The question here concerns AlGaInP3 (P3m1): for what biaxial strain in the (0001) plane is its density equal to 3.79 g/cm³, within 0.01 g/cm³? I address it with PBEsol, as implemented in Quantum ESPRESSO. The available data are limited to the settings -2, -1, 0, +1 and +2 %.

A first calculation at 0 % yields 3.84 g/cm³. The value so far is too high. Since stretching a crystal usually lowers its density, I move to +2 %, which gives 3.73 g/cm³. From the last two runs, a linear estimate puts the target at roughly +0.9 %. At +1 %, the nearest available setting, the result is 3.79 g/cm³. This lies within the tolerance of the target, so I end the search here, after three runs.